To find which of 9 crystals that contain lanthanum comes within 0.100 g/cm³ of a density of 6.612 g/cm³, I ran PBE+U in VASP for one candidate at a time. The mean atomic mass of each candidate is already known and is listed below.

| candidate | structure | mean atomic mass (u) |
|---|---|---|
| La2AlFeO6 | Fm-3m | 45.7 |
| La2CuO4 | I4/mmm | 57.9 |
| NaLaTi2O6 | P4/mmm | 35.4 |
| LaBi2ClO4 | P4/mmm | 82.0 |
| NaLaO2 | R-3m | 48.5 |
| LaS | rock salt | 85.5 |
| NaLaHf2O6 | P4/mmm | 61.5 |
| LaPd2As2 | P4/mmm | 100.3 |
| NaLaZr2O6 | P4/mmm | 44.0 |

The choice of candidates rests on earlier results for crystals that contain lanthanum: those with a higher mean atomic mass mostly have a higher density.

1. I started with NaLaZr2O6. Its density comes out as 5.167 g/cm³.
2. Since the value is too low, the next choice is NaLaHf2O6, whose mean atomic mass is higher at 61.5 u. The result is 7.391 g/cm³.
3. A linear estimate through the last two results puts the mean atomic mass at about 55.4 u. The nearest remaining crystal, La2CuO4 at 57.9 u, gives 6.610 g/cm³.

This crystal is the one being sought, so the search ends after three runs.